How to find the biaxial strain in the (0001) plane that gives In6As5N (P31m) a wanted mean nearest-neighbour distance

At which biaxial strain in the (0001) plane does the mean nearest-neighbour distance of In6As5N (P31m) reach 2.4212 Å, within 0.0020 Å? We answer this with calculations using PBEsol in VASP. Runs are available at -2.4, -1.2, 0, +1.2 and +2.4 % and at no other settings.

Our starting point is 0 %, which gives 2.4332 Å. The value so far is too high. We know that stretching a crystal usually moves its atoms apart, so the next setting to try is -1.2 %. It gives 2.4218 Å. That is within the tolerance, and no further runs are needed.